Which of 11 crystals of three elements had an effective electron mass of 0.12 mₑ, to within 0.02 mₑ, was determined by calculating one candidate at a time with PBE+D3 in GPAW 26.7.0. The geometries used here came from an earlier relaxation with PBEsol.

Before the search, the band gap of each candidate was known from earlier calculations. The values were these.

| candidate | structure | band gap (eV) |
|---|---|---|
| Cd4TeS3 | Cm | 0.480 |
| Si3SnO8 | C2 | 3.595 |
| Ca4Sb2O | I4/mmm | 0.884 |
| B2SbAs | R3m | 0.701 |
| Ge3N2O3 | Cmc2_1 | 1.367 |
| CaCd2P2 | P-3m1 | 1.003 |
| NaInS2 | Pna2_1 | 2.188 |
| TlAsO4 | I-4 | 1.746 |
| Ca2SbCl | P3m1 | 1.429 |
| SiSnS4 | C2 | 1.666 |
| In3AsP2 | Cmc2_1 | 0.412 |

In earlier results for crystals of three elements, those with a larger band gap had mostly shown a larger effective electron mass. The candidates were selected on this basis.

The search started with SiSnS4, for which the result was 0.67 mₑ. A result that high called for a smaller band gap. The next candidate, In3AsP2, with a band gap of 0.412 eV, gave 0.03 mₑ. From the last two results, a straight line gave a band gap of roughly 0.588 eV for the target. Cd4TeS3, with 0.480 eV, was nearest among those left and gave 0.10 mₑ. This crystal was the one sought, and no further candidates were examined.